Using PET-MAD-S 1.6 in UPET, we determine the biaxial strain in the (0001) plane at which Al4C3 (R-3m) attains a mean nearest-neighbour distance of 1.969 Å, to within 0.001 Å. We compute this quantity only at -0.5, 0, +0.5 and +1 %.

We start at -0.5 % and obtain 1.961 Å. Because stretching a crystal usually moves its atoms apart and the present value is too low, we choose 0 % as the next setting. It gives 1.965 Å. From a linear estimate, the target lies at about +0.50 %. The nearest setting we can use is +0.5 %, and it yields 1.969 Å. The result meets the tolerance, and no further runs are needed.